Here is a search problem. For GeTe (R3m), at which biaxial strain in the (0001) plane does the strain normal to the plane come to 2.501 % within 0.200 %? The runs use PBE in GPAW. The available settings are limited to -2.4, -1.2, +1.2 and +2.4 %.

Our first try is at +2.4 %, and it comes out at -2.177 %. With the result too low, we use a piece of physics: a crystal that is stretched in a plane usually gets thinner across it. That puts the next setting at -1.2 %, and the calculation gives 1.232 %. A straight line through the last two runs reaches the target at about -2.5 %. The nearest available setting is -2.4 %, and it gives 2.575 %. That is within the tolerance of the target, so no further runs are needed.